Search for the biaxial strain in the (010) plane at which HfWO5 (Pmn2_1) reaches a target mean nearest-neighbour distance

The biaxial strain in the (010) plane at which the mean nearest-neighbour distance of HfWO5 (Pmn2_1) equals 1.8898 Å within 0.0006 Å is sought. Calculations are carried out with LDA in VASP 6.6.1. Runs are possible at the following settings only: -1, -0.5, 0, +0.5 and +1 %.

Starting at 0 %, the first result is 1.8853 Å. Because stretching a crystal usually moves its atoms apart and the current value is too low, +0.5 % is chosen for the next run. It yields 1.8882 Å. A linear estimate places the target at about +0.78 %. Since +1 % is the nearest setting available, the next run is made there, with a result of 1.8910 Å. The search is closed without a setting that meets the tolerance. For +0.5 % and +1 %, neighbouring settings, the results enclose the target of 1.8898 Å, but both miss it by more than allowed. +1 % gives the closer result, 1.8910 Å. From a linear fit through the two results, about +0.79 % is estimated for the target.